Target: minimum direct gap of ScInN2 (Pmn2_1) equal to 2.82 eV within 0.01 eV, varying strain along [001] under uniaxial stress. Method B3PW91, code PySCF 2.15.1. Geometries come from an earlier relaxation with r2SCAN. Only 0, +0.8, +1.6 and +2.4 % can be run, and nothing in between.

Starting at +1.6 % gives 2.86 eV. That is too high, and one run does not show which direction helps, so I ran +0.8 % as well: 2.89 eV.

A straight line through the last two runs hits the target at about +2.67 %. The nearest available setting is +2.4 %, which gives 2.82 eV. Within tolerance. The answer is +2.4 %, with 2.82 eV (three runs in total).